### A search among elemental crystals for a given product of resistivity and mean free path

One of 9 elemental crystals with a product of resistivity and mean free path of 9.0 ×10⁻¹⁶ Ω m², within a tolerance of 0.2 ×10⁻¹⁶ Ω m², is sought. The candidates are calculated in turn with WC, using SIESTA. The table below lists the volume per atom of the candidates, as obtained in earlier calculations.

| candidate | volume per atom (Å³) |
|---|---|
| Mg (hcp) | 22.530 |
| Li (fcc) | 19.956 |
| Li (bcc) | 20.097 |
| Pt (fcc) | 15.125 |
| Al (hcp) | 16.277 |
| Ag (fcc) | 16.873 |
| Sn (I4_1/amd) | 27.528 |
| Ti (fcc) | 16.740 |
| Na (bcc) | 36.433 |

The selection makes use of the observation, from earlier results for elemental crystals, that a larger volume per atom is mostly accompanied by a larger product of resistivity and mean free path.

The search begins with Li (bcc), and its product of resistivity and mean free path is found to be 9.4 ×10⁻¹⁶ Ω m².

This result is too high, so a crystal with a smaller volume per atom is taken next: Li (fcc), with a volume per atom of 19.956 Å³. It gives 9.3 ×10⁻¹⁶ Ω m².

The value is too high. The next candidate is therefore Ag, whose volume per atom is smaller, at 16.873 Å³, and for which 8.4 ×10⁻¹⁶ Ω m² is obtained.

After three runs, the search was ended without a match. On the basis of the results obtained and the rule that guided the search, the wanted crystal would be expected to have a volume per atom between 16.873 Å³ and 19.956 Å³, but none of the untried candidates falls in that interval. The closest result was obtained for Li (fcc), with 9.3 ×10⁻¹⁶ Ω m².